At which share of In replaced by Al does the density of InSe (R3m) reach 3.472 g/cm³, within 0.100 g/cm³? We answer this with r2SCAN+D3(BJ) calculations in VASP. Calculations are available only at 0, 25, 50, 75 and 100 %.

A first calculation at 0 % yields 5.443 g/cm³.
The first run, at an extreme setting, gave a value too high, so only settings on one side remain. 25 % is next and gives 5.040 g/cm³.
The step went the right way but not far enough, so 50 % follows. It gives 4.607 g/cm³.
Continuing beyond the last setting to 75 % gives 4.099 g/cm³.
The direction is right, the step too small. At 100 %, further on, the result is 3.539 g/cm³.
The result lies within tolerance, so the search stops after five runs.